At which thickness of a film with (11-20) faces does Al2CS (R-3m) have a mean nearest-neighbour distance of 2.0442 Å? We accept a deviation of 0.0040 Å. The calculations use rev-vdW-DF2 in CP2K. Pick the setting from this list: 4.8, 6.4, 8 and 9.6 Å. Other values cannot be run.

The search starts at 8 Å, with a result of 2.1040 Å. Too high. With only one run, the direction is unknown. So we try 6.4 Å next and get 2.0832 Å. The result moved toward the target but did not reach it. So we go on to 4.8 Å and get 2.0462 Å. That meets the target of 2.0442 Å. No more runs are needed.